The task is to find the biaxial strain in the (001) plane at which Ga2In2AsP3 (Pm) has a volume per atom of 23.60 Å³, to within 0.04 Å³. The calculations use PBEsol in VASP 6.6.1. Only the settings -0.75, 0, +0.75 and +1.5 % are available for runs.

The first run, at 0 %, gives 23.36 Å³. The value so far is too low. Since stretching a crystal usually gives it more volume, the next run uses +0.75 %. It gives 23.61 Å³. The result lies within the tolerance, and the target of 23.60 Å³ is met after two runs.